## Finding the pressure that gives YAlInN3 (I4mm) a target lattice parameter a

You vary the pressure for YAlInN3 (I4mm) until its lattice parameter a comes to 3.229 Å within 0.003 Å. The calculations run in CP2K with LDA. You can run the calculation only at 0, 2.5, 5, 7.5 and 10 GPa.

The first run, at 0 GPa, gives 3.276 Å. So far the result is too high. We know that pressure usually shortens the lattice parameters. This tells us which side to search, and the next run uses 2.5 GPa, which gives 3.260 Å. A straight line through the last two runs reaches the target at about 7.3 GPa. The nearest available setting is 7.5 GPa, which gives 3.231 Å. With 3.231 Å at 7.5 GPa, the target is met, and the search ends after three runs.